Calculations with PBEsol in VASP 6.6.1 are used to determine the biaxial strain in the (0001) plane at which the basal-plane lattice thermal conductivity at 300 K of AlN (wurtzite) equals 355 W/(m K), within 3 W/(m K). Calculations can be carried out at the following settings only: -2.25, -1.5, -0.75 and 0 %.

A starting value of 315 W/(m K) is obtained at 0 %.

The first run was made at the extreme setting, and the value obtained is too low. Only settings on one side remain, so -1.5 % is taken next. It gives 356 W/(m K).

With 356 W/(m K) at -1.5 %, the result lies within the tolerance, and the search is ended after two runs.